## Selecting from crystals of two elements by band gap

The aim is to find, among 9 crystals of two elements, a crystal whose band gap is within 0.20 eV of 7.21 eV. Each candidate is calculated in turn with TASK in VASP. Prior to these calculations, the structures were relaxed with HSE06.

Known values of mean atomic mass for the candidates are given below.

```
candidate	mean atomic mass (u)
Nb2O5 (C2/m)	37.97
In2O3 (R-3c)	55.53
SnO2 (Fd-3m)	50.24
SnS2 (Fd-3m)	60.94
MoO2 (fluorite)	42.65
ZnTe (P6_422)	96.49
MgO (rock salt)	20.15
TiO2 (I4_1/amd)	26.62
CaF2 (fluorite)	26.02
```

Since earlier results for crystals of two elements show that a higher mean atomic mass mostly goes with a smaller band gap, the choice follows this trend.

1. First, Nb2O5 is calculated, giving 3.30 eV.
2. Since the result is too low, we turn to a lower mean atomic mass and take MgO (20.15 u). It gives 7.31 eV.

This is the crystal sought, and the search ends.